The question to be answered is which of 12 crystals of four elements has a longitudinal speed of sound of 4.66 km/s, within 0.10 km/s. The longitudinal speed of sound is calculated for one candidate at a time with PBEsol+D3 in SIESTA.

The following values of the mean nearest-neighbour distance are available from earlier calculations.

```
candidate           mean nearest-neighbour distance (Å)
Li2CdSnS4 (I-42m)                                 2.389
Ca6Si2SO (C2/m)                                   2.505
Cd2HgTe2Se (I-4m2)                                2.724
AlInSbP (P3m1)                                    2.491
Sr2Au2AsP (P-6m2)                                 2.770
K2BiSbO6 (R3)                                     2.169
AlGaTl2Se4 (I-42m)                                2.627
SiBPN4 (R3)                                       1.503
AlInBiP (P3m1)                                    2.513
MgGaInSe4 (R3m)                                   2.533
CdHgSeS (P3m1)                                    2.525
Al2AgAuS4 (I-4)                                   2.312
```

Earlier results for crystals of four elements show that those with a larger mean nearest-neighbour distance mostly have a lower longitudinal speed of sound. This is used to guide the choice of the next candidate.

A first calculation is made for MgGaInSe4, giving 3.61 km/s.

The value lies below the target. A candidate with a smaller mean nearest-neighbour distance is therefore needed, and Al2AgAuS4, with 2.312 Å, is calculated, giving 4.59 km/s.

This result is within the tolerance of the target, so the search among the crystals is complete.